Matching a wanted energy above the bulk among sheets that contain tungsten

The task is to find, among 13 sheets that contain tungsten, a crystal whose energy above the bulk is 1.048 J/m² to within 0.020 J/m². Each candidate is calculated in turn with PET-OMAD-S+D3(BJ), using UPET. For every candidate the layer spacing is known from earlier calculations, and the table below summarises these values.

| candidate | form | layer spacing (Å) |
|---|---|---|
| W3SeS5 | 2 layers | 5.94 |
| WTeSe | 3 layers | 6.47 |
| WO2 | 4 layers | 5.03 |
| WMoSe4 | 3 layers | 6.22 |
| WMo2S6 | 4 layers | 5.82 |
| WMoTe2S2 | 3 layers | 6.22 |
| W2TeS3 | 2 layers | 6.26 |
| WSeS | 5 layers | 6.02 |
| WPBr | 3 layers | 6.25 |
| WMo2Se4S2 | 2 layers | 6.09 |
| Cu2WS4 | 2 layers | 4.80 |
| WMoS4 | 2 layers | 5.88 |
| WMoTeSe3 | 2 layers | 6.42 |

Since earlier results for sheets that contain tungsten show that those with a larger layer spacing mostly have a higher energy above the bulk, we let the layer spacing guide our choice.

1. We start with WO2, whose energy above the bulk comes out as 0.668 J/m².
2. Since we are below the target, the next candidate should have a larger layer spacing. We choose W2TeS3, whose layer spacing is 6.26 Å, and get 0.959 J/m².
3. Too low. A crystal with a larger layer spacing should bring us closer, so we try WTeSe with 6.47 Å, which gives 1.067 J/m².

With this result the search is over, because this crystal is the one being sought.